## Targeting a given mean nearest-neighbour distance within crystals of three elements

Calculations with rev-vdW-DF2 in CP2K 2026.2 were performed for one candidate at a time, to identify which of 16 crystals of three elements has a mean nearest-neighbour distance of 2.9493 Å within 0.0300 Å. For all candidates, the mean atomic mass is already known and is given in the following table.

```
candidate          mean atomic mass (u)
Al5InN6 (P3m1)                    27.81
NaLiCl2 (P4/mmm)                  25.21
Si3SnC2 (Cm)                      37.83
Al6Se5S (Cm)                      49.07
Al4Se3S (P3m1)                    47.11
BaRu2As2 (I4/mmm)                 97.86
HfGe5N8 (R-3m)                    46.69
GeSiC2 (P-6m2)                    31.18
ScHfAg2 (P4/mmm)                 109.80
Cd2TeSe (P4mm)                   107.85
Y3InN4 (Pm-3m)                    54.70
HfSiC2 (P-6m2)                    57.65
TiGeSb (P4/nmm)                   80.75
HfWN2 (Cm)                        97.59
WSeS (Cm)                         98.29
Ba2IrO4 (I4/mmm)                  75.84
```

Within crystals of three elements, earlier results link a higher mean atomic mass to a larger mean nearest-neighbour distance in most cases. The candidates were chosen on this basis.

For Y3InN4, the first candidate, the calculated mean nearest-neighbour distance is 2.4331 Å. Too low. Moving to a higher mean atomic mass, the next candidate is WSeS (98.29 u), which yields 2.4592 Å. The result is too low. The next candidate, ScHfAg2, has a higher mean atomic mass (109.80 u) and gives 2.9390 Å. With this result within the tolerance, the search is complete. It required three runs.